The task is to find, among 12 crystals with the half-Heusler structure, a crystal whose minimum optical phonon frequency is 170 cm⁻¹ to within 3 cm⁻¹. The minimum optical phonon frequency is computed with AM05 in VASP, one crystal after another. The table below lists the mean nearest-neighbour distance for each candidate, taken from earlier calculations.

| candidate | mean nearest-neighbour distance (Å) |
|---|---|
| MgCuSb | 2.6709 |
| TiNiSb | 2.5404 |
| YPtSb | 2.8252 |
| ThNiSn | 2.8120 |
| ThPdSn | 2.9052 |
| MnNiSb | 2.5169 |
| PtReSb | 2.6583 |
| ZrPdGe | 2.6355 |
| FeNiSb | 2.4918 |
| MnPtSb | 2.6559 |
| ThPtSn | 2.9148 |
| MgAuSb | 2.7926 |

Previous results for crystals with the half-Heusler structure indicate that the minimum optical phonon frequency is mostly lower when the mean nearest-neighbour distance is larger. That helps us choose among the candidates.

The first candidate is PtReSb, and its minimum optical phonon frequency comes out as 107 cm⁻¹.

As the value falls short of the target, the next candidate is chosen with a smaller mean nearest-neighbour distance. This is FeNiSb (2.4918 Å), which yields 170 cm⁻¹.

This is the crystal that meets the target of 170 cm⁻¹, so the search is complete.